The pressure at which AlBN2 (R3m) reaches the mean nearest-neighbour distance I was after

Using rev-vdW-DF2 in CP2K 2026.2, I looked for the pressure at which the mean nearest-neighbour distance of AlBN2 (R3m) equals 1.6330 Å to within 0.0009 Å. I could only run the calculations at 0, 2.5, 5 and 10 GPa, so the answer has to come from those settings.

The first calculation, at 2.5 GPa, comes out at 1.6464 Å. So far the value was too high. It is well established that pressure usually brings the atoms closer together, so the next setting to try was 10 GPa, and it gave 1.6331 Å. That result lies within the tolerance, so two runs were all it took.